Among 15 crystals of space group P4/mmm, one is sought whose mean nearest-neighbour distance is 2.42 Å within 0.03 Å. Calculations with PET-OMat-S in UPET 0.3.1 are run on one candidate after another.

The table below gives the mean atomic mass of each candidate, which is known beforehand.

```json
[
  {"candidate": "CdAg", "mean atomic mass (u)": 110.1},
  {"candidate": "TaNbGa6", "mean atomic mass (u)": 86.5},
  {"candidate": "K2FeCuH6", "mean atomic mass (u)": 20.4},
  {"candidate": "Mn2HgPb", "mean atomic mass (u)": 129.4},
  {"candidate": "Cd7Sn", "mean atomic mass (u)": 113.2},
  {"candidate": "NiAuSi4", "mean atomic mass (u)": 61.3},
  {"candidate": "ScAgSe2", "mean atomic mass (u)": 77.7},
  {"candidate": "HfNbCN", "mean atomic mass (u)": 74.4},
  {"candidate": "TaFeSn2O6", "mean atomic mass (u)": 57.0},
  {"candidate": "Sc2V2CuPt", "mean atomic mass (u)": 75.1},
  {"candidate": "VPt", "mean atomic mass (u)": 123.0},
  {"candidate": "MnFe2Pd3", "mean atomic mass (u)": 81.0},
  {"candidate": "NbCrCN", "mean atomic mass (u)": 42.7},
  {"candidate": "MnHgPb2O4", "mean atomic mass (u)": 91.7},
  {"candidate": "CoNi2Pt3", "mean atomic mass (u)": 126.9}
]
```

We can use a trend seen before in crystals of space group P4/mmm: a higher mean atomic mass mostly comes with a larger mean nearest-neighbour distance. It points to the next candidate.

First up is Mn2HgPb, with a mean nearest-neighbour distance of 2.93 Å. The result is too high. We move to TaNbGa6, whose mean atomic mass is lower at 86.5 u, and get 2.71 Å. Drawing a straight line through the last two results, the target should lie near a mean atomic mass of 30.0 u. The closest remaining candidate is K2FeCuH6 (20.4 u), which gave 1.88 Å. By a linear estimate, the target needs a mean atomic mass of about 63.4 u. Among the remaining crystals, NiAuSi4 is closest at 61.3 u. Its result is 2.44 Å. This is the one. No further candidates are needed.